Candidates: 10 crystals of two elements. Target melting point: 1765.2 K, within 60.0 K. Method: PBEsol in VASP 6.6.1, one candidate at a time. Melting points come from a machine-learned potential, with a correction to PBEsol. The formation energy of every candidate is known from earlier calculations. It is listed below.

| candidate | structure | formation energy (eV/atom) |
|---|---|---|
| CaPt5 | P6/mmm | -0.50 |
| TaRh3 | Cu3Au type | -0.62 |
| MgZn2 | cubic Laves | -0.14 |
| AlCo | CsCl type | -0.63 |
| TiC | rock salt | -0.92 |
| Ti3Sn | P6_3/mmc | -0.35 |
| TiAg | P4/nmm | -0.08 |
| Ca2Ge | antifluorite | -0.61 |
| ZnCu | CsCl type | -0.10 |
| PdGe2 | I4/mcm | -0.23 |

Earlier results for crystals of two elements show a trend. Those with a higher formation energy mostly have a lower melting point. This guides the choice. The opening candidate, TiC, yields 3030.4 K. The result is too high. Next is CaPt5, with a higher formation energy (-0.50 eV/atom). It gives 1904.7 K. A straight line through the last two results points to a formation energy of roughly -0.45 eV/atom. Among those left, Ti3Sn is nearest with -0.35 eV/atom. Its result is 1798.1 K. This is the crystal that was looked for. The search took three runs.